### Mean nearest-neighbour distance of Na2TaNbO6 (P4/mmm) versus shear strain between [001] and [100]: search for a target value

Runs with PET-OMAD-S in UPET determine at which shear strain between [001] and [100] the mean nearest-neighbour distance of Na2TaNbO6 (P4/mmm) comes to 2.1293 Å, within 0.0004 Å. Runs can be made at 0, +1.12, +2.25 and +3.38 % and at no other settings.

A first run at 0 % gives 2.1348 Å.

With the value of the first run too high at the extreme setting, the search can proceed in one direction only. It continues with +2.25 %, giving 2.1291 Å.

This satisfies the target within tolerance, and the search ends.